**Volume per atom of PdRuSi4 (R-3m) as a function of biaxial strain in the (0001) plane**

We asked at which biaxial strain in the (0001) plane the volume per atom of PdRuSi4 (R-3m) reaches 15.751 Å³, to within 0.005 Å³, and answered this with PBE calculations in VASP. The setting can take only the values -1, -0.5, 0, +0.5 and +1 %, and no other values were available for the calculations.

The first run, at 0 %, gives 15.675 Å³. At this point the value is too low. It is known that stretching a crystal usually gives it more volume. Following this, we chose +0.5 %, which gives 15.737 Å³. The last step went in the right direction but not far enough, so the next run goes further, to +1 %. It gives 15.763 Å³. None of the settings reaches the target of 15.751 Å³ within the tolerance. It lies between the results for the neighbours +0.5 % and +1 %. Of these, +1 % is closer, giving 15.763 Å³, and a straight line between the two results reaches the target at about +0.77 %.

Each run mentioned in the text appears in the table below, arranged in the order of calculation.

| strain (%) | volume per atom (Å³) |
|---|---|
| 0 | 15.675 |
| 0.5 | 15.737 |
| 1 | 15.763 |